### Strain along [1-100] under uniaxial stress needed for the target volume per atom of CsGeCl3 (R3m)

Goal: the strain along [1-100] under uniaxial stress at which the volume per atom of CsGeCl3 (R3m) reaches 34.99 Å³, within 0.02 Å³. Calculations with SevenNet-l3i5 in SevenNet 0.13.0 answer this. Runs are possible only at -0.75, 0, +0.75 and +1.5 %.

We start at 0 % and obtain 34.72 Å³. It is known that stretching a crystal usually gives it more volume. With the value too low, the next setting is +1.5 %, and it gives 34.99 Å³. That lies within tolerance of the target of 34.99 Å³. The search ends after two runs.